Using r2SCAN in the unnamed plane-wave code, we search for the share of Hf replaced by In at which the volume per atom of HfN (rock salt) comes to 12.8 Å³, allowing a deviation of 0.1 Å³. Our calculations admit no settings other than 0, 25, 50 and 75 %.

We begin at 0 % and obtain 11.6 Å³. With the first run at the outermost setting and its value too low, all remaining settings lie on a single side. The calculation therefore continues with 50 %, which yields 12.4 Å³. From a linear estimate through the last two points, the target lies at about 75 %. At 75 %, the closest available setting, the calculation gives 12.8 Å³. The value falls within the tolerance, which concludes the search.